Which of 11 crystals that contain carbon has a transverse speed of sound of 1.8 km/s, within 0.1 km/s, is examined here with PBEsol in the unnamed plane-wave code, the transverse speed of sound being calculated for one candidate at a time.

As a starting point, the volume per atom of each candidate, as determined in earlier calculations, is shown below.

```
candidate          volume per atom (Å³)
TiNbCN (P4mm)                      10.2
TaC (rock salt)                    10.9
HfAlCN (R3m)                       10.6
Hf2AlC (R-3m)                      16.3
HfVSiC (P4/mmm)                    13.8
HfMoPC (P3m1)                      13.4
HfTaNbC3 (Imm2)                    11.3
Mo2GeC (P-6m2)                     12.7
Ge3Pb2C (P3m1)                     24.1
TiTaNb2C4 (I-4m2)                  10.7
Zr2HfCN2 (P-3m1)                   12.0
```

The choice of candidates was guided by earlier results for crystals that contain carbon, according to which those with a larger volume per atom mostly show a lower transverse speed of sound. For TiNbCN, the first crystal calculated, the transverse speed of sound comes out as 5.4 km/s. To lower the result, a crystal with a larger volume per atom is selected: Ge3Pb2C (24.1 Å³). Its calculation yields 1.8 km/s. This crystal meets the target within the tolerance and is thus the one being looked for.